The density of Na2CoGeO4 (Pmn2_1) as a function of biaxial strain in the (100) plane

The search concerns Na2CoGeO4 (Pmn2_1) and asks which biaxial strain in the (100) plane brings its density to 3.79 g/cm³, within 0.01 g/cm³. The answer is obtained from PBEsol calculations in VASP 6.6.1. Calculations are available only at -2, -1, 0, +1 and +2 %.

Starting at +2 %, the calculation gives 3.69 g/cm³. Stretching a crystal usually lowers its density, as is known. As the value so far is too low, the search continues with +1 %, which produces 3.74 g/cm³. A straight line through the last two runs reaches the target at about 0.0 %. The nearest available setting lies at 0 %, where the result is 3.79 g/cm³. This meets the target of 3.79 g/cm³. The search ends at 0 %, with 3.79 g/cm³, after three runs.